Calculations with PBE, performed in SIESTA 5.4.2, were used to establish at which thickness of a film with (101) faces the work function of Al2Cu (I4/mcm) came to 4.194 eV within a tolerance of 0.007 eV. No settings other than 3.8, 5.7, 7.6 and 9.5 Å could be used for the runs.

A first calculation was carried out at 5.7 Å and gave 4.251 eV. The value was above the target. To establish the direction of change, a second run was made at 9.5 Å, and it gave 4.342 eV. The last step had gone in the wrong direction, so the next run was made on the other side, at 3.8 Å. It gave 4.192 eV. This value satisfied the tolerance set for the target, and the search finished after three runs in total.